## Matching a wanted formation energy among crystals that contain aluminium

Our task is to find, among 11 crystals that contain aluminium, a crystal whose formation energy is -3.3718 eV/atom, within 0.1000 eV/atom. Each candidate is calculated in turn with MACE-MPA-0, using MACE.

For each candidate, the table lists the volume per atom from earlier calculations.

| candidate | structure | volume per atom (Å³) |
|---|---|---|
| Al3InSb4 | P-43m | 31.3 |
| ScTiAl2O6 | R3 | 9.8 |
| AlGaBP3 | P3m1 | 17.7 |
| AlGaInAsP2 | Cm | 23.5 |
| Al5Ga | C2/m | 16.7 |
| Al3In2Sb4As | Imm2 | 30.9 |
| ScAlAs2 | Pnma | 20.2 |
| Al4Ni3Pt | Cmmm | 12.7 |
| KAlH4 | I-4m2 | 15.7 |
| La3ScAl4O12 | Im-3m | 10.7 |
| AlPO4 | P3_121 | 14.0 |

We let earlier results for crystals that contain aluminium guide the choice. In those, a larger volume per atom mostly came with a higher formation energy.

The search opens with AlPO4. Its formation energy is -2.8291 eV/atom. The value lies above the target. Moving to a smaller volume per atom, we calculate La3ScAl4O12, whose volume per atom is 10.7 Å³, and get -3.3368 eV/atom. That is close enough to the target of -3.3718 eV/atom, so this crystal is our answer.